**Which of the crystals that contain caesium has the wanted minimum direct gap**

Aim: among 8 crystals that contain caesium, find one with a minimum direct gap of 7.022 eV, within 0.100 eV. Candidates are calculated one by one with PBE0 in VASP. Before these calculations, each structure was relaxed using LDA. Below are the candidates and their already known mean atomic mass.

```json
[
  {"candidate": "CsPbBr2Cl", "structure": "P4/mmm", "mean atomic mass (u)": 107.07},
  {"candidate": "Cs2AgBiF6", "structure": "Fm-3m", "mean atomic mass (u)": 69.67},
  {"candidate": "Cs2TlBiF6", "structure": "Fm-3m", "mean atomic mass (u)": 79.32},
  {"candidate": "Cs2RbBiF6", "structure": "Fm-3m", "mean atomic mass (u)": 67.43},
  {"candidate": "Cs2In2Br3F3", "structure": "R3m", "mean atomic mass (u)": 79.22},
  {"candidate": "Cs2InBiF6", "structure": "Fm-3m", "mean atomic mass (u)": 70.36},
  {"candidate": "CsPbHBr2", "structure": "P4/mmm", "mean atomic mass (u)": 100.19},
  {"candidate": "CsPbBr2F", "structure": "P4/mmm", "mean atomic mass (u)": 103.78}
]
```

For crystals that contain caesium, earlier results link a higher mean atomic mass with a smaller minimum direct gap in most cases. That trend steers the choice of candidate. The search starts with CsPbBr2F, whose minimum direct gap comes out at 3.110 eV. Too low. The next candidate should have a lower mean atomic mass, so Cs2AgBiF6 (69.67 u) is tried. It gives 5.786 eV. The result falls short. Choosing a lower mean atomic mass leads to Cs2RbBiF6 (67.43 u), which gives 7.056 eV. This is the crystal in question, and the search ends.